### Locating the target band gap in a screen of crystals that contain sulfur

Goal: find which of 9 crystals that contain sulfur has a band gap of 6.692 eV, within 0.100 eV. Candidates are calculated one at a time with HSE03 in VASP. Relaxation of the structures was done earlier, with PBEsol. For guidance, the table gives the mean atomic mass of every candidate, already known.

```
candidate     structure  mean atomic mass (u)
ZnPbSeS            P3m1                 95.90
Na2SO4             Fddd                 20.29
TaInS2            P-6m2                 89.97
MnCdS2             P3m1                 57.87
CdPbSeS             R3m                107.66
Mg2SeS            P-4m2                 39.91
FeCu2SnS4          Fmm2                 53.74
ZnS         zinc blende                 48.72
Zn2Cd2SeS3         P3m1                 66.34
```

The choice is guided by earlier results for crystals that contain sulfur: there, a higher mean atomic mass mostly means a smaller band gap.

ZnPbSeS comes first and gives 1.160 eV. The result is below the target, so the next candidate has a lower mean atomic mass. Na2SO4, at 20.29 u, gives 6.738 eV. This is the crystal that was looked for, and the search ends.